Here we search for one setting. What thickness of a film with (001) faces brings the mean nearest-neighbour distance of ScN (rock salt) to 2.194 Å? We accept any result within 0.001 Å. The runs use the unnamed code with r2SCAN. The answer must come from the settings we can actually run. Those are 6.8, 11.3, 15.8 and 20.3 Å, and only those.

The first run is at 11.3 Å. It gives 2.198 Å. That is too high. One run does not tell us which way to go. So we make a second run, at 6.8 Å. It gives 2.194 Å. This is close enough to the target of 2.194 Å. We stop here.